Which of 9 crystals that contain tantalum has an effective hole mass of 1.6 mₑ, within 0.1 mₑ? The effective hole mass is calculated with PBE in Quantum ESPRESSO, one candidate at a time.

From earlier calculations, the band gap is known for every candidate:

```
candidate           band gap (eV)
YTaO4 (I4_1/amd)              4.4
Li2TaNbS6 (R3)                0.9
Li3TaTe4O12 (P1)              3.0
TaNbSb2O10 (P1)               2.1
K6TaNbSe16 (C2)               0.5
Ta2O5 (Pmmn)                  2.3
KNaTa2O6 (R3)                 4.5
Li2TaNbO6 (C2/m)              3.7
SrLi2TaNbO7 (I4mm)            1.6
```

The choice is guided by earlier results for crystals that contain tantalum: where the band gap is larger, the effective hole mass is mostly larger as well.

For YTaO4, the first candidate, the effective hole mass comes out as 4.7 mₑ. Too high. Next comes Li2TaNbS6, with a smaller band gap of 0.9 eV. Result: 0.7 mₑ. By a straight line through the two latest results, the target lies near a band gap of 1.7 eV. SrLi2TaNbO7, at 1.6 eV, is nearest and gives 1.7 mₑ. This crystal meets the target of 1.6 mₑ, and the search ends after three runs.